### Work function as a selection criterion for films with (001) faces

The aim is to identify which of 15 films with (001) faces has a work function of 5.18 eV, within 0.05 eV. The work function is calculated for one candidate at a time, using PBE in SIESTA.

The table below lists the previously calculated mean nearest-neighbour distance for each of the candidates.

| candidate | crystal structure | film | mean nearest-neighbour distance (Å) |
|---|---|---|---|
| SnSiO4(001) | P-42_1m | 11.9 Å | 1.877 |
| TiB(001) | Pnma | 11.3 Å | 2.048 |
| AlCo2Ru2(001) | – | 7 Å, Co at the surface | 2.533 |
| NiSi(001) | P2_13 | 6.7 Å | 2.331 |
| Hf2Cu(001) | I4/mmm | 11.2 Å | 2.810 |
| CoCu2(001) | I4/mmm | 5.5 Å | 2.494 |
| W(001) | bcc | 4.8 Å | 2.699 |
| Ca3Sc2Si5(001) | – | 10 Å, Sc at the surface | 2.703 |
| In(001) | fcc | 9.5 Å | 3.372 |
| Sn(001) | – | 8 Å, Sn at the surface | 3.116 |
| TiSi2(001) | Cmcm | 8.9 Å | 2.491 |
| Al(001) | fcc | 10.1 Å | 2.860 |
| Na(001) | Pm-3n | 7.5 Å | 3.342 |
| In2Ni3Bi2(001) | C2/m | 10.5 Å | 2.624 |
| KMnS2(001) | C2/c | 12.2 Å | 2.460 |

The selection of candidates is guided by earlier results for films with (001) faces, in which a larger mean nearest-neighbour distance mostly goes with a smaller work function. The first candidate is In2Ni3Bi2(001), whose work function comes out as 3.71 eV. Being below the target, this result points to a crystal with a smaller mean nearest-neighbour distance. SnSiO4(001), whose mean nearest-neighbour distance is 1.877 Å, gives 5.17 eV. At 5.17 eV, the value for SnSiO4(001) is sufficiently close to 5.18 eV, completing the search after two runs.